The question is which of 9 point defects in crystals that contain niobium has a defect formation energy of 3.0 eV, within 0.2 eV. The defect formation energy is calculated for one candidate at a time with r2SCAN in VASP 6.6.1. The following table shows the maximum shift of a host atom for each candidate. The values come from earlier calculations.

```json
[
  {"candidate": "TaNb2Al9", "crystal structure": "Immm", "defect": "H interstitial, cell of 37 atoms", "max. shift of a host atom (Å)": 0.067},
  {"candidate": "HfTaNbC3", "crystal structure": "Imm2", "defect": "Ta vacancy, cell of 29 atoms", "max. shift of a host atom (Å)": 0.141},
  {"candidate": "Ti2NbAl9", "crystal structure": "C2/m", "defect": "Al vacancy (site 4 of 4), cell of 23 atoms", "max. shift of a host atom (Å)": 0.048},
  {"candidate": "Nb3Ga2", "crystal structure": "P4/mbm", "defect": "Nb vacancy (4-fold site), cell of 29 atoms", "max. shift of a host atom (Å)": 0.118},
  {"candidate": "NbB2", "crystal structure": "P6/mmm", "defect": "C interstitial, cell of 25 atoms", "max. shift of a host atom (Å)": 0.193},
  {"candidate": "TaNbN2", "crystal structure": "Cm", "defect": "Nb vacancy (site 1 of 2), cell of 23 atoms", "max. shift of a host atom (Å)": 0.155},
  {"candidate": "Nb3CN2", "crystal structure": "Immm", "defect": "C-on-N antisite, cell of 30 atoms", "max. shift of a host atom (Å)": 0.106},
  {"candidate": "Hf2NbC3", "crystal structure": "I4/mmm", "defect": "Nb-on-Hf antisite, cell of 30 atoms", "max. shift of a host atom (Å)": 0.022},
  {"candidate": "TaNb3P4", "crystal structure": "Cm", "defect": "Nb vacancy (site 1 of 3), cell of 23 atoms", "max. shift of a host atom (Å)": 0.070}
]
```

The choice of candidate follows a rule for point defects in crystals that contain niobium. In earlier results, a larger maximum shift of a host atom mostly came with a higher defect formation energy.

The calculation for the C interstitial in NbB2 comes first. Its defect formation energy is 6.4 eV. The value is too high. The search moves to a smaller maximum shift of a host atom. For the C-on-N antisite in Nb3CN2, with 0.106 Å, the result is 0.9 eV. The last two results, joined by a straight line, suggest a maximum shift of a host atom of about 0.139 Å. Among those left, the Ta vacancy in HfTaNbC3 (0.141 Å) is closest, and it gives 5.4 eV. The linear estimate from the last two results is a maximum shift of a host atom of roughly 0.122 Å. The Nb vacancy in Nb3Ga2, with 0.118 Å, is the closest of those left, and its result is 3.0 eV. The result for the Nb vacancy in Nb3Ga2 is 3.0 eV. This satisfies the target. In total, four runs were needed.